The minimum direct gap of ScInO3 (C2/m) is to be brought to 2.228 eV, within 0.004 eV, by choice of the thickness of a film with (100) faces. Runs at several settings are calculated with PBEsol in Quantum ESPRESSO. Runs can be performed at the following settings only: 5.7, 11.5, 17.2 and 23 Å.

The first run is made at 11.5 Å, and 2.183 eV is obtained. The result is too low, and the direction cannot be told from a single run. At 5.7 Å, 2.058 eV is then found. The search is turned around to 23 Å, on the other side. This gives 2.231 eV. With this, the target of 2.228 eV is met within the tolerance, and the search is ended.